# Selection among crystals that contain gadolinium by volume per atom

The task is to find, among 17 crystals that contain gadolinium, one with a volume per atom within 0.600 Å³ of 26.519 Å³. Each candidate requires a separate SevenNet-0 calculation in SevenNet. Values of mean atomic mass, already known for all candidates, are as follows.

```
candidate     structure  mean atomic mass (u)
Gd3AlC            Pm-3m                102.15
GdN           rock salt                 85.63
Gd2GaAu2As        P-6m2                142.18
Gd2AuSb4          P-4m2                142.64
Gd2GaAu2Sb        P-6m2                149.99
Gd3GaO6              Cm                 63.75
GdY3Ti4O12           Pm                 40.37
Gd2AuSn4          P-4m2                140.90
LaGdP2O8          I-4m2                 40.51
GdZn2       cubic Laves                 96.00
GdInO3             C2/m                 64.01
GdYN2            P4/mmm                 68.54
LiGd          CsCl type                 82.09
GdGa3O6            C2/m                 46.24
Gd2AuAs4          P-4m2                115.88
LaGdV2O6         P4/mmm                 49.40
Gd3ZnC            Pm-3m                109.83
```

Rule from earlier results, limited to crystals that contain gadolinium: a higher mean atomic mass mostly goes with a larger volume per atom. This rule guides the choice.

Run 1: GdGa3O6, 12.945 Å³. Since the value lies below the target, Gd2AuSn4 is chosen for its higher mean atomic mass of 140.90 u. It yields 26.906 Å³. This is the crystal sought. The search is complete after two runs.